Finding a target electron affinity among films with (110) faces that contain tellurium

This search looks for a crystal with an electron affinity of 4.32 eV, within 0.08 eV, among 8 films with (110) faces that contain tellurium. Each candidate in turn gets a PBE calculation in VASP.

Earlier calculations provide the following values of the mean nearest-neighbour distance for the candidates.

```
candidate	crystal structure	film	mean nearest-neighbour distance (Å)
K4Na2Te3(110)	–	8 Å, K at the surface	3.2229
Cd5Te3S2(110)	–	12 Å, S at the surface	2.6836
Sn2TeS3(110)	Imm2	16.3 Å	2.6309
Na2Te(110)	antifluorite	15.5 Å	3.1228
ZnTe(110)	zinc blende	10.9 Å	2.6367
CsKTe3(110)	Cmc2_1	20.8 Å	3.1831
Sb4Te3Se3(110)	C2/m	7.0 Å	2.7093
MgPb2Te2Se(110)	I4mm	9.4 Å	2.9171
```

The search draws on earlier results for films with (110) faces that contain tellurium, which show that a larger mean nearest-neighbour distance mostly comes with a smaller electron affinity.

First, we calculate K4Na2Te3(110) and obtain 1.77 eV. This is too low, so the next candidate has a smaller mean nearest-neighbour distance: ZnTe(110), at 2.6367 Å. It gives 3.59 eV. The result lies below the target. We move to a smaller mean nearest-neighbour distance and take Sn2TeS3(110) (2.6309 Å), which yields 5.43 eV. The search ends here without a match. The results so far and the search rule place the wanted crystal at mean nearest-neighbour distance between 2.6309 Å and 2.6367 Å, but none of the untried candidates falls in that range. The closest result is that of ZnTe(110), at 3.59 eV.